The goal was to identify which of 12 point defects in crystals that contain nitrogen has a change in volume per atom of 4.21 % to within 0.20 %. For this purpose, the change in volume per atom was calculated with PBE in Quantum ESPRESSO 7.5, one candidate after another. The table below lists the distance to the site's neighbours of each candidate, as known from earlier calculations.

```
candidate   crystal structure                                                               defect  mean distance to neighbours (Å)
Al4GaInN6                P3m1                                           Mg-doped, cell of 48 atoms                           2.0616
Ti2NbCN2                 P3m1                                           Se-doped, cell of 24 atoms                           2.4609
ZrAlN2                  P-3m1                                                                25% C                           2.2143
In6PN5                     Cm                                           Pb-doped, cell of 36 atoms                           2.3731
ZrTiN2                 P4/mmm                                                               25% Hf                           2.2018
Si5GeN8                    Pm                                            O-doped, cell of 28 atoms                           1.8814
RuWN                   P4/nmm                                                                25% C                           2.0876
ZrHf3Ti2N6                 Pm                                            S-doped, cell of 24 atoms                           2.4398
YSc4AlN6                   C2                                                              16.7% C                           2.2982
Ti4C3N                  Pm-3m                                            F-doped, cell of 32 atoms                           2.3165
GaAlN2                   P3m1                                           Pb-doped, cell of 36 atoms                           2.2560
WN                    WC type  C-doped, +1.2% biaxial strain in the (0001) plane, cell of 36 atoms                           2.1944
```

For point defects in crystals that contain nitrogen, a larger distance to the site's neighbours has mostly been found alongside a larger change in volume per atom in earlier results, which informed the order in which candidates were examined.

We began with Se-doped Ti2NbCN2, for which the calculation yields 5.87 %.

The value exceeds the target, and we therefore selected F-doped Ti4C3N, whose distance to the site's neighbours of 2.3165 Å is smaller. Its calculation gives 1.35 %.

A straight line through the last two results puts the target at a distance to the site's neighbours of about 2.4079 Å. Of those left, S-doped ZrHf3Ti2N6 comes nearest (2.4398 Å), and it gives 4.24 %.

This candidate is accordingly the crystal in question, which brought the search to an end.